Strain along [001] under uniaxial stress and the density of ZrHf3O8 (Amm2)

Problem: determine the strain along [001] under uniaxial stress that gives ZrHf3O8 (Amm2) a density of 9.526 g/cm³ ± 0.008 g/cm³. Method: PET-OMAD-S, as run in UPET. The admissible settings are -1, -0.5, 0, +0.5 and +1 %, and no values between them are computed.

A first calculation at 0 % gives 9.563 g/cm³. The value so far is too high. Since stretching a crystal usually lowers its density, the next setting is +1 %, which gives 9.486 g/cm³. From a linear estimate based on the last two runs, the target should be reached at roughly +0.48 %. The nearest available setting is +0.5 %, so the next run is made there. It gives 9.523 g/cm³. The target is reached within the tolerance after three runs, and the search ends here.